### Finding the share of Zn replaced by Cd that gives ZnS (zinc blende) a target band gap

To find the share of Zn replaced by Cd that brings the band gap of ZnS (zinc blende) to 2.722 eV (within 0.080 eV), I ran a series of HSE06 calculations with the unnamed code. The crystal structures were relaxed beforehand with r2SCAN, not with the method used for these values. For this one, runs can be done at 0, 25, 50, 75 and 100 % and nowhere in between.

The first run, at 25 %, gives 2.943 eV. Too high, but a single run doesn't show the trend. A second run at 0 % gives 3.376 eV. The change went the wrong way, so the next setting is 50 %, on the other side, giving 2.544 eV. No setting hits the target. The neighbouring settings 25 % and 50 % give results on either side of 2.722 eV, but neither is within the tolerance. The closer one is 50 %, with 2.544 eV. A straight line between the two results reaches 2.722 eV at about 39 %.